We search 8 films with (11-20) faces for one with an electron affinity of 3.453 eV, within 0.040 eV, and calculate each candidate in turn with r2SCAN in VASP 6.6.1. The crystal structures used here are relaxed beforehand with PBE.

Previous calculations supply the band gap for all candidates. We list them here.

| candidate | crystal structure | film | band gap (eV) |
|---|---|---|---|
| SnPbSeS(11-20) | R3m | 8.5 Å | 1.265 |
| SnGeSiC(11-20) | P3m1 | 7.5 Å | 0.332 |
| GeSnSe2(11-20) | R3m | 8.2 Å | 1.063 |
| Al4C3(11-20) | R-3m | 8.4 Å | 1.201 |
| Si3Sn(11-20) | R3m | 6.1 Å, H-capped | 1.682 |
| AlGa2As3(11-20) | P3m1 | 4.1 Å | 2.004 |
| In2AsP(11-20) | R3m | 6.4 Å | 0.861 |
| La2SO2(11-20) | P-3m1 | 10.2 Å | 2.843 |

The choice of candidates follows earlier results for films with (11-20) faces, in which those with a larger band gap mostly show a smaller electron affinity.

We begin with Si3Sn(11-20) and obtain an electron affinity of 3.305 eV. This is too low, so we move to a crystal with a smaller band gap: SnPbSeS(11-20), with 1.265 eV. It gives 3.426 eV. The search therefore ends with this crystal as the one we are looking for.